### Screening crystals that contain copper for a chosen effective hole mass

Among 11 crystals that contain copper, one with an effective hole mass of 0.55 mₑ, within 0.10 mₑ, is sought. Candidates are calculated one at a time with PBEsol in GPAW. Earlier calculations give the minimum direct gap of each candidate:

| candidate | structure | minimum direct gap (eV) |
|---|---|---|
| AlCuMo2O8 | P2 | 0.66 |
| MgCuHBr2 | P2/m | 1.58 |
| Cs3CuGe4 | Pmmn | 1.01 |
| NaY2CuS4 | Cmcm | 0.95 |
| Cu2HgI4 | P-42m | 0.41 |
| NaCuO | I4/mmm | 1.43 |
| ZnCu2GeS4 | I-4 | 0.60 |
| CuBiC2O6 | R-3 | 1.07 |
| ZnCdCu4Si2Se8 | Pm | 0.41 |
| GaCuS2 | R-3m | 1.37 |
| HfCd2Cu4SnS8 | Amm2 | 0.39 |

The choice is guided by earlier results for crystals that contain copper: where the minimum direct gap is larger, the effective hole mass is mostly larger as well.

The first result, for MgCuHBr2, is 1.12 mₑ. The value is too high, so GaCuS2 is tried next for its smaller minimum direct gap of 1.37 eV. It gives 0.61 mₑ. That meets the target of 0.55 mₑ, and the search stops after two runs.